Finding the thickness of a film with (10-10) faces that gives Ta2NbC3 (P-3m1) a wanted mean nearest-neighbour distance

At which thickness of a film with (10-10) faces does the mean nearest-neighbour distance of Ta2NbC3 (P-3m1) reach 2.1341 Å, within 0.0050 Å? We answer this with r2SCAN calculations in the unnamed code. Only the settings 5.5, 8.2, 11 and 13.7 Å are available for runs.

At 8.2 Å, the first result is 2.0814 Å.
Too low. To learn which way to move, we run a second time at 13.7 Å and get 2.1327 Å.
This meets the target within the tolerance, and the search ends.